Locating a target Fermi velocity among crystals that contain selenium

To identify which of 11 crystals that contain selenium reaches a Fermi velocity of 6.161 ×10⁵ m/s, within 0.200 ×10⁵ m/s, the candidates are calculated in turn with PW91 in FLEUR. All calculations were performed on structures relaxed with PBE. Values of the mean atomic mass are known for all candidates and are summarised below.

\begin{tabular}{lr}
\hline
candidate & mean atomic mass (u) \\
\hline
Cd2TeSe (R-3m) & 107.8 \\
ZrSe (NiAs type) & 85.1 \\
HgPSe2 (R-3m) & 97.4 \\
Hg2SeS (R-3m) & 128.1 \\
CdSe (rock salt) & 95.7 \\
TiWSe2 (P-3m1) & 97.4 \\
LuSe (rock salt) & 127.0 \\
TiMoSe2 (P-3m1) & 75.4 \\
BiSe (rock salt) & 144.0 \\
FeSe (NiAs type) & 67.4 \\
LaSe (rock salt) & 108.9 \\
\hline
\end{tabular}

Among crystals that contain selenium, a higher Fermi velocity is mostly seen where the mean atomic mass is higher, according to earlier results. This guides the selection.

The first candidate is Cd2TeSe, for which a Fermi velocity of 4.467 ×10⁵ m/s is obtained. As the value is too low, LuSe is calculated next, its mean atomic mass being higher at 127.0 u. The result is 8.300 ×10⁵ m/s. From a linear estimate through the last two results, the target corresponds to a mean atomic mass of about 116.3 u. The closest remaining candidate is LaSe, with 108.9 u, which yields 6.284 ×10⁵ m/s. The target value of 6.161 ×10⁵ m/s is reached with this crystal, after three runs in total.